We want the strain along [0001] under uniaxial stress at which Mg5ZnTe6 (P-31m) has a density of 5.099 g/cm³, to within 0.006 g/cm³. The runs below use r2SCAN+rVV10 in the unnamed plane-wave code. Keep in mind that the calculations are available at -2, -1, 0, +1 and +2 % and at no other settings.

At 0 %, the result is 5.152 g/cm³. At this point the result is too high. It is known that stretching a crystal usually lowers its density. Following that, the next run uses +1 %, and the value there is 5.124 g/cm³. Drawing a straight line through the last two results, the target falls at about +1.9 %. The nearest setting we can use is +2 %. It gives 5.096 g/cm³. That result is close enough to the target, and the search ends.